The aim was to find the strain along [010] under uniaxial stress at which the volume per atom of CaTi2O4 (Cmcm) reached 10.892 Å³, within 0.007 Å³. Calculations with PBE in Quantum ESPRESSO were used to answer this. The workflow allowed runs at -1.6, -0.8, 0, +0.8 and +1.6 % and at no other settings.

At 0 %, the first run gave 10.909 Å³.
Because stretching a crystal usually gives it more volume, a result that was too high indicated which side to search next. The workflow ran -1.6 % and obtained 10.844 Å³.
The target lay between the results at -1.6 % and 0 %, so the next run was made at -0.8 %, between the two. It gave 10.876 Å³.
No available setting met the tolerance. Settings -0.8 % and 0 % were neighbours whose results bracketed the target of 10.892 Å³, yet both fell outside the tolerance. The closest result, 10.876 Å³, came from -0.8 %. Linear interpolation between them placed the target at about -0.41 %.